r2SCAN+SOC calculations in the unnamed code, one candidate at a time, seek a density of 8.6 g/cm³ (within 0.3 g/cm³) among 8 crystals of three elements.

The table gives the mean atomic mass, already known, for every candidate.

| candidate | mean atomic mass (u) |
|---|---|
| Ta4NbC4 (I4/m) | 96.1 |
| VMoC (P2/m) | 53.0 |
| TiAl6W (P4/mmm) | 49.2 |
| Ti4CN3 (Cmmm) | 30.7 |
| TiTa2Ru3 (P4/mmm) | 118.8 |
| In2CuIr (P4/mmm) | 121.4 |
| TaNbC2 (R-3m) | 74.5 |
| TiNbC (P3m1) | 50.9 |

Among crystals of three elements, those with a higher mean atomic mass have mostly had a higher density in earlier results, and the choice of candidates follows this. Starting with In2CuIr gives 12.0 g/cm³. Since the value is too high, the search moves to a lower mean atomic mass: TaNbC2 (74.5 u), giving 11.1 g/cm³. Too high. Next is TiAl6W, whose mean atomic mass is lower at 49.2 u, giving 5.4 g/cm³. A linear estimate from the last two results places the target near a mean atomic mass of 63.4 u. The closest remaining candidate is VMoC, at 53.0 u, giving 7.6 g/cm³. Search ended without a match after four runs. From the results and the search rule, the wanted crystal should have a mean atomic mass between 53.0 u and 74.5 u, but no untried candidate falls in that range. Closest result: VMoC, at 7.6 g/cm³.